## Finding the biaxial strain in the (0001) plane for a target in-plane stress in Ge2BiSb3Te8 (R3m)

The goal is the biaxial strain in the (0001) plane at which Ge2BiSb3Te8 (R3m) has an in-plane stress of -0.353 GPa, to within 0.050 GPa. Runs use PET-MAD-S 1.6 in UPET 0.3.1. Settings available for runs: -1, -0.5, +0.5 and +1 %. Intermediate values are not covered.

A first run at -1 % yields -0.459 GPa. The current result is too low, and more stretching needs more tensile stress. The search therefore moves to -0.5 % and obtains -0.218 GPa. The search ends without a match. The target of -0.353 GPa falls between the results of the neighbouring settings -1 % and -0.5 %, and both miss it by more than the tolerance. -1 % comes closest, at -0.459 GPa. Linear interpolation puts the target near -0.78 %.